## Determination of the strain along the line at right angles to a shortest lattice vector under uniaxial stress at which GaS (single layer) reaches a target film height

This search determines the strain along the line at right angles to a shortest lattice vector under uniaxial stress that brings the film height of GaS (single layer) to 4.603 Å, within 0.004 Å. Calculations use PBE and are performed in VASP 6.6.1. Runs are available only at the following settings: 0, +1.5, +3 and +6 %.

First run: setting 0 %, result 4.644 Å. The first run used a setting at one end of the available range and gave a value above the target. Only settings on one side remain. The next run uses +3 % and gives 4.606 Å. This is within the tolerance, and the search ends.